Finding the biaxial strain in the (0001) plane that gives MgZnO2 (R3m) a chosen in-plane stress

I want to find the biaxial strain in the (0001) plane at which MgZnO2 (R3m) has an in-plane stress of 2.2 GPa, within 0.5 GPa. For this I use rigid-ion Morse in LAMMPS. Runs are possible at -2, -1, +1 and +2 %, and at no other settings.

To start, I take +2 % and get 4.5 GPa. The current result is too high. I use the fact that more stretching needs more tensile stress, so +1 % is the natural next step. It gives 2.3 GPa. This is near enough to 2.2 GPa, and the search is finished.